A target substitution energy among point defects in crystals that contain aluminium

Among 12 point defects in crystals that contain aluminium, we look for one with a substitution energy of 0.372 eV ± 0.080 eV. Candidates are calculated one by one with PET-OMAD-S in UPET.

From earlier calculations, the candidates have the following changes in volume per atom:

| candidate | crystal structure | defect | change in volume (%) |
|---|---|---|---|
| Ti4AlAsC2 | P-6m2 | Si-doped, cell of 32 atoms | -1.121 |
| ZrAlNi | P-62m | Sc-doped, cell of 27 atoms | -0.103 |
| Al3In4Sb7 | Cm | Bi-doped, cell of 42 atoms | 0.390 |
| Al4W | Cm | Cd-doped, cell of 30 atoms | 1.127 |
| Ta6AlSiC4 | P-6m2 | As-doped, cell of 48 atoms | 0.277 |
| Al5AsP4 | R3m | Se-doped, cell of 40 atoms | -0.101 |
| GaAlAs2 | R3m | Zn-doped, cell of 28 atoms | 0.005 |
| AlGa4InSb6 | P3m1 | Cd-doped, cell of 36 atoms | 0.865 |
| TiAl5Ru6 | Cmmm | Cd-doped, cell of 36 atoms | 1.250 |
| AlCuPt2 | P4/mmm | Ge-doped, cell of 32 atoms | 0.378 |
| Ta2NbAl9 | Fmmm | W-doped, cell of 36 atoms | -0.692 |
| Al3Ga2InP6 | Pm | Zn-doped, cell of 24 atoms | -0.133 |

For point defects in crystals that contain aluminium, a larger change in volume per atom has mostly gone with a higher substitution energy in earlier results, and the choice follows this.

Sc-doped ZrAlNi is calculated first and gives -0.013 eV. Since the value is too low, the next candidate has a larger change in volume per atom: As-doped Ta6AlSiC4, with 0.277 %. Result: 0.250 eV. A linear estimate puts the target at a change in volume per atom of about 0.453 %. Bi-doped Al3In4Sb7, at 0.390 %, is the nearest remaining candidate and gives 0.327 eV. The search is over: this is the crystal sought. Total: three runs.